I search for the biaxial strain in the (001) plane that gives Cs2AgBiBr6 (Fm-3m) a density of 5.06 g/cm³ (tolerance 0.01 g/cm³), calculating with PBEsol in CP2K. My calculations are restricted to -2.4, -1.6, -0.8 and 0 %, so the answer has to come from those runs.

At 0 % the first run gives 4.90 g/cm³. Stretching a crystal usually lowers its density. With the current value too low, that points me to -0.8 %, and the run there gives 4.95 g/cm³.

From a straight line through the last two runs the target should lie at about -2.56 %. At -2.4 %, the closest I can use, I get 5.06 g/cm³. That is inside the tolerance, and I need no further runs.

For reference, here are all the runs, in the order I ran them.

| strain (%) | density (g/cm³) |
|---|---|
| 0 | 4.90 |
| -0.8 | 4.95 |
| -2.4 | 5.06 |